### A crystal with a chosen Young's modulus among crystals that contain aluminium

Among 15 crystals that contain aluminium, we look for a crystal whose Young's modulus equals 163 GPa within 10 GPa. Each candidate is calculated in turn with PET-MAD-S 1.6+D3(BJ) in UPET.

The table below lists the volume per atom of each candidate from earlier calculations.

| candidate | structure | volume per atom (Å³) |
|---|---|---|
| Al4Te2SeS | P3m1 | 27.0 |
| Y6AlGaN8 | C2/m | 13.0 |
| AlInO3 | R32 | 10.4 |
| Al2SiO5 | C2/c | 8.4 |
| AlGaSbAs | R3m | 25.4 |
| AlInSbAs | P3m1 | 28.5 |
| Al3GaBiAs3 | R3m | 24.6 |
| Al4TeSe2S | R3m | 25.4 |
| Al2Se2BrCl | Pmm2 | 22.5 |
| Y2Sc3Al2N7 | R3m | 11.2 |
| Y5AlAs6 | P-6m2 | 28.8 |
| Al2CS | R3m | 15.1 |
| Al2InP3 | I-4m2 | 21.8 |
| Al3SbAsP | Cm | 23.7 |
| YAl2Ga4InN8 | Pm | 12.3 |

The choice follows a trend from earlier results for crystals that contain aluminium: those with a larger volume per atom mostly show a lower Young's modulus.

1. For AlInSbAs, the first candidate, we obtain a Young's modulus of 67 GPa.
2. This is too low, so we turn to a crystal with a smaller volume per atom: Al2InP3, with 21.8 Å³, gives 104 GPa.
3. The last two results place the target at a volume per atom of about 11.1 Å³ on a straight line. Nearest among the remaining crystals is Y2Sc3Al2N7 (11.2 Å³), which gave 345 GPa.
4. This is too high, so we turn to a crystal with a larger volume per atom: Al2CS, with 15.1 Å³, gives 167 GPa.

This crystal is the one sought, and the search ends.